### A search over biaxial strain in the (001) plane for a target density of GeSn2Se6 (C2/m)

Using PBE+D3(BJ) in VASP 6.6.1, we look for the biaxial strain in the (001) plane at which the density of GeSn2Se6 (C2/m) comes to 6.059 g/cm³, with a tolerance of 0.020 g/cm³. We can only run the calculations at -2.4, -1.2, 0, +1.2 and +2.4 %.

At 0 %, our first run yields 5.877 g/cm³. So far the result is too low. We know that stretching a crystal usually lowers its density. This points to -1.2 %, which yields 5.966 g/cm³. From a linear estimate based on the last two runs, we expect the target near -2.5 %. We run at -2.4 %, the closest available setting, and obtain 6.056 g/cm³. This lies within the tolerance of the target, so the search ends after three runs.